### Searching crystals that contain sulfur for a target minimum direct gap

Among 9 crystals that contain sulfur, the aim is to find one with a minimum direct gap of 3.24 eV, within 0.10 eV, by calculating the minimum direct gap with r2SCAN in VASP 6.6.1 for one candidate after another. Before these calculations, the structures were relaxed with another method, LDA.

Each candidate's mean atomic mass is known beforehand and appears in the table below.

| candidate | structure | mean atomic mass (u) |
|---|---|---|
| YNbSiGeS8 | I-4m2 | 45 |
| ZrTiPb2S2O4 | I4mm | 68 |
| PbS | rock salt | 120 |
| ZnPb2SeS2 | Cm | 104 |
| Ca2ZrTiS2O4 | I4mm | 35 |
| NaLuS2 | R-3m | 66 |
| SrS | rock salt | 60 |
| Mg3ZnS4 | P4/mmm | 33 |
| LiYS2O8 | Amm2 | 24 |

Earlier results for crystals that contain sulfur show that those with a higher mean atomic mass mostly have a smaller minimum direct gap, which guides the choice among these candidates.

Calculated first, PbS gives 0.43 eV.

Too low a result calls for a lower mean atomic mass, and SrS, with 60 u, gives 3.24 eV.

Since this is within the tolerance of the target value, this crystal is the one that was looked for, found after two runs.